The task is to find the share of Mg replaced by Zn at which MgI2 (CdI2 type) has a volume per atom of 33.6 Å³, give or take 0.1 Å³. We use rev-vdW-DF2 in VASP and try one setting after another. Only 0, 25, 50, 75 and 100 % are available as settings for the runs, and any answer must be chosen from among them.

The first run is made at 50 % and gives a value of 33.1 Å³.

So far the result is too low. With only one point we do not know which way the setting should move, so a second run at 0 % follows, giving 34.2 Å³.

A straight line through the last two runs reaches the target at about 27 %. The nearest setting available is 25 %, and it gives 33.6 Å³.

This is close enough to 33.6 Å³ to count as a match, so no further runs are needed. In total we made three runs.